We sought the pressure at which the band gap of AlB4As2N3 (Cm) reaches 0.59 eV within 0.03 eV, using r2SCAN+D3(BJ) calculations in GPAW 26.7.0. Calculations are available only at the following settings: 0, 1, 2, 3 and 4 GPa.

An initial calculation at 0 GPa yields 0.93 eV. A value above the target at the limiting setting restricted the search to the settings on the opposite side. Accordingly, 2 GPa was chosen for the second run, and it gave 0.57 eV.

The search concludes at 2 GPa, whose value of 0.57 eV meets the target. By interpolation, the setting that would give exactly 0.59 eV is estimated at about 1.89 GPa.